This search looks for the biaxial strain in the (0001) plane at which Sn2S3O12 (R-3) has a minimum direct gap of 2.904 eV, within 0.010 eV. Each run uses rev-vdW-DF2 in VASP 6.6.1. Runs are available only at -3, -2, -1 and 0 %.

The search starts at 0 %. The result is 2.798 eV. The starting setting was the most extreme one available. Its value fell short of the target. Settings on the far side do not exist, so the search moved the other way. With -1 %, the value is 2.819 eV.

The last step went the right way but not far enough. The next run is at -2 %. It gives 2.899 eV. This is within the tolerance of the target, so the search stops.